We look for a crystal with a maximum atomic spin moment of 1.017 μB, allowing 0.060 μB, among 11 crystals of space group Pm that contain boron. One candidate at a time is calculated with PBE in VASP 6.6.1. The table below lists the volume per atom of each candidate, taken from earlier calculations.

```json
[
  {"candidate": "Cr12B3As2P4", "volume per atom (Å³)": 11.67},
  {"candidate": "TiFe3B4", "volume per atom (Å³)": 8.70},
  {"candidate": "Fe3OsB4", "volume per atom (Å³)": 8.59},
  {"candidate": "MnCoNi2B4", "volume per atom (Å³)": 8.00},
  {"candidate": "Fe9Rh3B4", "volume per atom (Å³)": 10.45},
  {"candidate": "Fe3NiB4", "volume per atom (Å³)": 7.94},
  {"candidate": "Fe2NiOsB4", "volume per atom (Å³)": 8.58},
  {"candidate": "Mn3Mo3B4", "volume per atom (Å³)": 10.18},
  {"candidate": "MnFe3B4", "volume per atom (Å³)": 8.06},
  {"candidate": "FeCo3B4", "volume per atom (Å³)": 7.79},
  {"candidate": "Fe9Ir3B4", "volume per atom (Å³)": 10.51}
]
```

To choose among the candidates, we use what earlier results for crystals of space group Pm that contain boron show: a larger volume per atom mostly comes with a larger maximum atomic spin moment.

1. The search starts with Fe3OsB4, which gives 1.656 μB.
2. That is too high, so the next candidate has a smaller volume per atom: FeCo3B4, with 7.79 Å³. It gives 1.024 μB.

This is close enough to 1.017 μB, so this crystal is the answer to the search.